Which of 11 crystals that contain silicon has a density of 6.95 g/cm³, within 0.10 g/cm³? The density is calculated with PET-OMat-S in UPET, one candidate at a time.

The candidates and their known mean atomic mass are as follows:

```
candidate     structure  mean atomic mass (u)
SiGe3                Cm                 61.49
TaSi        zinc blende                104.52
CoNi2RuSi8         P4mm                 41.84
NbMo3Si3Ge           Pm                 67.21
Fe2SiSn           P-6m2                 64.62
TiPdSi2            Pmmm                 52.61
Mg4WSiO8           P3m1                 31.22
Pt3IrSi4             Cm                111.22
MoSi            WC type                 62.02
Ni2SiGe            P2_1                 54.53
Si8GeC              R3m                 30.93
```

Among crystals that contain silicon, a higher mean atomic mass mostly goes with a higher density, according to earlier results. The search uses this. The search starts with Fe2SiSn: 7.09 g/cm³. This is above the target. A candidate with a lower mean atomic mass should help, and MoSi has one, at 62.02 u. Its result is 6.97 g/cm³. The search therefore ends here with the crystal sought.